The question is which of 10 crystals that contain magnesium has an effective electron mass of 0.49 mₑ, within 0.02 mₑ. The effective electron mass is calculated with SCAN in VASP, for one candidate at a time. These calculations start from structures relaxed with PBEsol. For each candidate, the band gap is already known from earlier calculations. The following table gives these values.

| candidate | structure | band gap (eV) |
|---|---|---|
| Mg3SO2 | P-3m1 | 1.10 |
| Mg2GeO4 | P-3m1 | 4.04 |
| Mg2TiGeO6 | R3 | 3.71 |
| Mg2SiO4 | P-3m1 | 5.47 |
| LaMgScO4 | I4mm | 3.23 |
| MgZn3Se4 | Cm | 2.06 |
| MgZn3O4 | Amm2 | 1.68 |
| Mg2SiSnN4 | Aem2 | 1.84 |
| Mg3Zn2O5 | R-3m | 3.03 |
| MgZn4Te2Se3 | R3m | 1.20 |

Among crystals that contain magnesium, the band gap and the effective electron mass mostly rise together. So a larger band gap points to a larger effective electron mass. This guides the next choice. The search begins with Mg2SiSnN4, which gives 0.26 mₑ. This is too low. So the next candidate should have a larger band gap. It is Mg3Zn2O5, with a band gap of 3.03 eV. It gives 0.35 mₑ. This lies below the target. A crystal with a larger band gap is tried next: Mg2TiGeO6, at 3.71 eV. The result is 1.51 mₑ. By a linear estimate, the target needs a band gap of about 3.11 eV. Among the remaining crystals, LaMgScO4 is closest (3.23 eV). It gives 0.64 mₑ. The wanted band gap lies between 3.03 eV and 3.23 eV, judging by the results and the rule that guided the search. No untried candidate falls in this range. The search therefore ends here, after four runs. The closest value was 0.35 mₑ, for Mg3Zn2O5.